The question addressed here is which of 15 crystals of three elements reaches a minimum direct gap of 4.480 eV, allowing a deviation of 0.200 eV. Candidates were calculated singly with TPSS in VASP. Before these calculations, all structures were relaxed with PBE. The known mean atomic masses of the candidates are as follows.

```
candidate  structure  mean atomic mass (u)
ZrHf3S8        P-4m2                  73.6
ZnTl2Br4        P2_1                 113.4
Cs2SnI6        Fm-3m                 127.3
Zr3HfO8         Amm2                  48.3
ScAl3O6        P-3m1                  22.2
Cd2SeS         P-4m2                  84.0
Zn2SeS         P-4m2                  60.4
ZrWO5           Pmm2                  50.7
V2Cd2O7         C2/m                  39.9
Li3PO4        Pmn2_1                  14.5
LaNbO4        I4_1/a                  49.3
Hf2TiO6         Immm                  55.6
CdPb2As2      Cmc2_1                 135.3
HfGeO4         P-4m2                  52.5
GaCuTe2        I-42d                  97.1
```

In earlier results for crystals of three elements, crystals with a higher mean atomic mass have mostly shown a smaller minimum direct gap. This observation is used to choose among the candidates. For Li3PO4, the first candidate, the calculated minimum direct gap is 6.228 eV. The value lies above the target. LaNbO4, whose mean atomic mass is higher at 49.3 u, is therefore calculated next and gives 4.311 eV. This crystal meets the target within the tolerance and is the one sought.